**Finding the pressure that gives Sr2H2BrCl (P4mm) its target change in volume per atom**

This part of the work searches over pressure for Sr2H2BrCl (P4mm) until its change in volume per atom matches -8.1 % to within 0.7 %, using PBEsol calculations in VASP. For now, the set of settings we can run is limited to 4, 8, 12 and 16 GPa.

First up is the run at 8 GPa, which gives -13.6 %. Since the value is too low and one run can't show the direction, we checked 16 GPa as well, which gives -21.2 %. A linear estimate from the last two runs points to about 2.2 GPa. The nearest available setting is 4 GPa, and it gives -8.0 %. That result falls inside the tolerance, which completes the search.